Which share of Hg replaced by Mg brings the density of LiHg (CsCl type) to 5.1 g/cm³, within 0.4 g/cm³, was established by successive PBE calculations with the unnamed code. Only the settings 0, 25, 50, 75 and 100 % can be examined, as the runs are restricted to these values.

The search begins at 0 %, where the value is 9.2 g/cm³.

With the first run placed at one end of the range of settings and its result too high, the remaining candidates all lay on one side, and the following run, at 25 %, gave 7.3 g/cm³.

The straight line connecting the two latest results crosses the target at about 54 %, and the nearest available choice, 50 %, gives 5.2 g/cm³.

This is close enough to the target of 5.1 g/cm³, and the search ended after three runs.